**Searching among films that contain cadmium for a target electron affinity**

Which of 13 films that contain cadmium has an electron affinity of 4.17 eV, within 0.04 eV? The electron affinity is calculated for one candidate at a time, with PBEsol in GPAW.

The following table gives the band gap of the candidates, as obtained in earlier calculations.

```
candidate         crystal structure                     film  band gap (eV)
MgCd3S4(010)                 P2_1/m                    3.8 Å           1.22
Zn2Cd2TeSe3(010)                 Cm                    8.4 Å           1.60
CdPbSeS(11-20)                  R3m                    8.3 Å           1.65
HgCdTe2(11-20)                 P3m1                    9.2 Å           1.20
Cd2TeSe(11-20)                  R3m                    8.9 Å           1.33
MgCd3Ge4N8(010)                   –  14 Å, Mg at the surface           1.10
Cd3SeS2(110)                 Cmc2_1                   18.8 Å           1.29
Zn2Cd3S5(010)                    Cm                    4.0 Å           2.27
MgCd2Se3(100)                 I-4m2                    8.6 Å           1.71
CdSiAs2(11-20)                  R3m                    8.2 Å           0.32
CdS(11-20)                NiAs type                   11.5 Å           1.18
CdPbO2(010)                  P2_1/m                    6.0 Å           1.94
ZnCdTe2(110)                      –   9 Å, Te at the surface           1.61
```

Since earlier results for films that contain cadmium show that a larger band gap mostly comes with a smaller electron affinity, the candidates are chosen with this in mind. The search opens with CdS(11-20). Its electron affinity is 5.03 eV. This is too high, so a crystal with a larger band gap is chosen next: MgCd2Se3(100), with a band gap of 1.71 eV. It gives 4.19 eV. Since this is within the tolerance, this crystal is the one that was looked for.